Among 10 crystals of space group P-4m2, one with a band gap of 2.05 eV, within 0.09 eV, is sought. Calculations with PBE in FLEUR MaX-R8.1 are run one candidate at a time. Relaxation of the structures was done earlier, with PBEsol.

For each candidate, the known mean atomic mass is shown in the table.

| candidate | mean atomic mass (u) |
|---|---|
| Mn2NiCuSb2 | 79 |
| GaAlN2 | 31 |
| GaBAs2 | 58 |
| ScGaN2 | 36 |
| ScInN2 | 47 |
| GaInSb2 | 107 |
| Ga3InN4 | 48 |
| MgSnO2 | 44 |
| ScAlN2 | 25 |
| LaTaO4 | 64 |

Earlier results for crystals of space group P-4m2 show a trend. Those with a higher mean atomic mass mostly have a smaller band gap. We use this to guide the choice.

First, ScInN2 is calculated. The result is 1.31 eV.

This is under the target. Next is GaAlN2, with a lower mean atomic mass of 31 u. The result is 2.85 eV.

By a linear estimate, the target needs a mean atomic mass of about 39 u. Among the remaining crystals, ScGaN2 is closest at 36 u. Its result is 1.96 eV.

This is the crystal we were looking for. No more candidates are needed.